We want the shear strain between [11-20] and [1-100] that brings the mean nearest-neighbour distance of V6PN2 (P-31m) to 2.004 Å, give or take 0.001 Å. Calculations with PBEsol, run in VASP, are used to find it. We can run at 0, +2.25, +4.5 and +6.75 % and at no other settings.

First run at 0 %: 2.007 Å. Value too high on the first run, at the limit of the range. With only one side left to try, +2.25 % is the obvious next step. It returns 2.004 Å. That is near enough to 2.004 Å. Search finished after two runs.